## Tuning the effective hole mass of Li2TaNbO6 (R3) by biaxial strain in the (0001) plane

The aim is to find the biaxial strain in the (0001) plane at which the effective hole mass of Li2TaNbO6 (R3) reaches 2.104 mₑ, within 0.008 mₑ. This is determined with LAK calculations in VASP 6.6.1. Runs are available at 0, +0.8, +1.6 and +2.4 % and at no intermediate or further settings.

The first run, at 0 %, gives 2.057 mₑ. The first run used a setting at one end of the available range, and the result was too low. Only settings on one side are therefore left, and +0.8 % was run next. It gave 2.099 mₑ. Since this is close enough to 2.104 mₑ, the search is complete.